For Li2TaNbO6 (Amm2), the pressure is sought at which the band gap equals 6.065 eV within 0.009 eV. The search uses PBE0@PBE as implemented in GPAW 26.7.0. The geometries used here are not relaxed with the same method as the properties. They come from an earlier relaxation with PBEsol. Calculations can be run only at the following settings: 0, 5, 10 and 20 GPa.

The search begins at 0 GPa, where the value is 6.130 eV. The first run was made at one end of the range of settings, and its value came out too high. Only settings on one side of it therefore remain, so 10 GPa was run next, giving 6.008 eV. A straight line through the last two runs reaches the target at about 5.3 GPa. The nearest available setting is 5 GPa, which gives 6.061 eV. The result is within tolerance, which concludes the search.